# Ionisation energy of AlP (zinc blende) as a function of thickness of a film with (110) faces

The aim is to find the thickness of a film with (110) faces for which AlP (zinc blende) has an ionisation energy of 5.802 eV, to within 0.020 eV. Calculations with PBE, carried out in CP2K, serve this purpose. Calculations can be performed only at the following settings: 3.9, 7.8, 11.7 and 15.6 Å.

The first run, at 11.7 Å, gives 5.735 eV. The value falls short of the target, but one run gives no indication of the direction to take. A second run at 3.9 Å gives 6.108 eV. The target is enclosed by the values obtained at 3.9 Å and 11.7 Å. A run at 7.8 Å, situated between the two, produces 5.788 eV. This agrees with the target within the tolerance, so no further calculation is required.